The task was to find, by calculation with PET-MAD-S 1.6 in UPET, the share of Y replaced by Sc at which Y3AlGaN5 (Cm) has a density of 4.99 g/cm³ within 0.06 g/cm³. Keep in mind that we can run it at 0, 33.3, 66.7 and 100 %, and at no other setting.

At 66.7 %, the first calculation gave 5.14 g/cm³. That is too high, and from one run alone it isn't clear which way to go, so the second run was at 0 %. It gave 5.73 g/cm³. Since the last step took the result further from the target, the next run was at 100 %, in the opposite direction. It gave 4.82 g/cm³. So no available setting works here. The results for the neighbouring settings 66.7 % and 100 % bracket 4.99 g/cm³, but both miss the tolerance. 66.7 % is the closer one, giving 5.14 g/cm³. If we join the two results with a straight line, it reaches 4.99 g/cm³ at about 82 %.